Here I try to find, out of 11 crystals of four elements, one whose minimum direct gap is 1.9 eV within 0.1 eV. Each candidate is calculated separately with PBEsol in Quantum ESPRESSO.

I list below the formation energy of each candidate, as known from earlier calculations.

```
candidate    structure  formation energy (eV/atom)
RbLaSn2O6        I-42m                       −2.15
Mg2CrMoO8         Amm2                       −2.27
AlIn2SbP2         Imm2                       −0.18
Li8SnPbO8         Amm2                       −1.78
BaSc2HfO6        I-42m                       −3.29
HfZn2SiO6           R3                       −2.42
Li3NbTe3S          R3m                       −0.74
Ba3V4Pb3S16       C2/m                       −1.00
Na2MgZnAs2       P-4m2                       −0.52
HfTiPb2O6         Pmm2                       −2.51
Al2Ga3BN6           Cm                       −0.88
```

Among crystals of four elements, those with a higher formation energy have mostly shown a smaller minimum direct gap in earlier results. I relied on this when selecting candidates.

My first calculation is for AlIn2SbP2 and gives 0.3 eV. To bring the value up, I pick Li8SnPbO8, with a lower formation energy (−1.78 eV/atom), and get 1.9 eV. This crystal meets the target of 1.9 eV, which ends the search.